We sought the pressure at which the minimum direct gap of KNa2Sb (Heusler) reaches 2.2 eV within 0.1 eV, using G0W0@PBE calculations in VASP. The crystal structures had previously been relaxed with PBEsol. Calculations are available only at the following settings: 0, 1.5, 3 and 6 GPa.

We began at 1.5 GPa, which yields 2.0 eV. This lies below the target. A second run at 6 GPa, needed to determine the direction of change, yields 2.8 eV. The straight line through the last two points meets the target at roughly 2.6 GPa. We therefore ran 3 GPa, the nearest available setting, and obtained 2.3 eV. The tolerance is thus satisfied, and the search terminates after three runs.